The task: find the strain along [0001] under uniaxial stress that gives CaZn2P2 (P-3m1) an isotopically pure lattice thermal conductivity at 300 K of 8.0 W/(m K), within 0.1 W/(m K). We use PBEsol in VASP. Only the settings -3, -2, -1 and 0 % are available for a run, and the search stays within them.

Starting at 0 %, we find 7.0 W/(m K).

The search starts at the end of the available range, but the value there is too low. As a result, every remaining candidate lies on one side, and −2 % comes next. It yields 7.8 W/(m K).

The direction is right, the step too small. At −3 %, further along, we obtain 8.0 W/(m K).

This meets the target of 8.0 W/(m K) within the tolerance, after three runs in total.

All runs from the steps above appear in the table below, in the sequence in which they take place.

```json
[
  {"strain (%)": 0, "lattice thermal conductivity at 300 K, single isotopes (W/(m K))": 7.0},
  {"strain (%)": -2, "lattice thermal conductivity at 300 K, single isotopes (W/(m K))": 7.8},
  {"strain (%)": -3, "lattice thermal conductivity at 300 K, single isotopes (W/(m K))": 8.0}
]
```